## Tuning the lattice parameter a of Te (Pm-3m) by share of Te replaced by Se

Using SIESTA with PBEsol, I looked for the share of Te replaced by Se at which the lattice parameter a of Te (Pm-3m) came to 2.8976 Å, allowing a deviation of 0.0200 Å. Runs were possible at 0, 25, 50, 75 and 100 % and at no other settings.

Starting at 25 %, I got 3.0799 Å. This was too high. With only one result I could not tell which way to move, so the second run was at 0 %, giving 3.1602 Å. A straight line through the last two runs reached the target at about 82 %. The nearest available setting was 75 %, which gave 2.9057 Å. That matched the target of 2.8976 Å within the tolerance, so I stopped.